We determine at what share of Al replaced by Ga the volume per atom of TiAl3O6 (R3) comes to 9.1 Å³ within a tolerance of 0.1 Å³. The calculations are carried out with MACE-MPA-0 in MACE 0.3.16. The setup permits computations at 0, 33.3, 66.7 and 100 %, and no further settings are included in the series.

The first run, at 66.7 %, gives 9.9 Å³. The first value is above the target, and to learn which direction to take, we perform a second run at 100 %, where the result is 10.3 Å³.

The linear estimate from the last two runs places the target at roughly 0 %, so the next run is made at 0 %, the nearest setting available. It gives 9.2 Å³. The result therefore agrees with the target of 9.1 Å³ within the tolerance, and no further runs are needed.